The question here is at which biaxial strain in the (10-10) plane the density of Al2GaInP4 (R3m) reaches 3.523 g/cm³, within 0.005 g/cm³. Calculations with PBEsol in VASP are used to answer it. Calculations can be run only at the following settings: -0.75, 0, +0.75 and +1.5 %.

We start at 0 %, which gives 3.491 g/cm³. With the result too low, the choice of the next setting follows from the fact that stretching a crystal usually lowers its density. Running -0.75 % gives 3.525 g/cm³. This meets the tolerance, and no further runs are needed. By interpolation between the runs, the setting for exactly 3.523 g/cm³ is about -0.706 %.